**Finding the share of Sc replaced by Ga that gives ScAlN2 (R-3m) a chosen lattice parameter a**

The aim here is to find the share of Sc replaced by Ga at which the lattice parameter a of ScAlN2 (R-3m) reaches 2.9755 Å, to within 0.0050 Å. This was done with calculations using PBE in the unnamed plane-wave code. Only a fixed set of settings was available for the calculations, namely 0, 33.3, 66.7 and 100 %, so the answer has to be one of these.

At 0 %, the first calculation gives 3.0553 Å. The first run used the setting at one end of the available range, and the value it gave was too high. This meant that only the settings on one side of it were left to try, so the next run used 66.7 %, which gave 2.9787 Å. As this falls within the tolerance, no further runs were needed.